### Identification of a crystal with a specified mean nearest-neighbour distance among crystals that contain sulfur

PET-MAD-S 1.6 calculations in UPET 0.3.1 are used to identify, among 9 crystals that contain sulfur, a crystal whose mean nearest-neighbour distance equals 2.1020 Å within 0.0100 Å. One candidate is calculated at a time.

The following table gives the mean atomic mass of each candidate, which is known in advance.

```
candidate	structure	mean atomic mass (u)
Ag2GeS3	Cmc2_1	64.09
NaCu3S2	C2/m	46.29
BeS	wurtzite	20.54
TaNbW2S8	Cmm2	74.83
Cs2Pd3S4	Fmmm	79.26
Mg5HgTe2Se3S	Cm	70.52
MgZnPbS3	P3m1	65.51
Mg3TeSeS	Imm2	51.92
MgHg4S5	I-4m2	98.70
```

Among crystals that contain sulfur, a larger mean nearest-neighbour distance has mostly been found together with a higher mean atomic mass in earlier work. The selection is guided accordingly.

Calculation of the first candidate, MgHg4S5, gives 2.5350 Å.

A lower mean atomic mass is sought next because the value is too high, and NaCu3S2, with a mean atomic mass of 46.29 u, gives 2.3657 Å.

The value exceeds the target, so a candidate with a lower mean atomic mass is chosen. For BeS (20.54 u), 2.1083 Å is obtained.

BeS meets the target of 2.1020 Å with 2.1083 Å, after three runs.